### Finding the pressure that gives PbS (rock salt) a wanted entropy at 298 K

The task: find the pressure at which PbS (rock salt) has an entropy at 298 K of 42.2 J/(K·mol of atoms), to within 0.1 J/(K·mol of atoms). Each run is a PBEsol calculation in VASP 6.6.1. Only the settings 0, 1, 2 and 3 GPa are available for runs.

At 0 GPa, the first result is 44.3 J/(K·mol of atoms). The first result, taken at an end of the range, was too high. That leaves settings on one side only, so we go on with 1 GPa, which yields 43.5 J/(K·mol of atoms).

A linear estimate from the last two runs points to about 2.6 GPa, so we run at 3 GPa, the closest setting, and get 42.1 J/(K·mol of atoms). That is close enough to the target of 42.2 J/(K·mol of atoms), and we are done after three runs.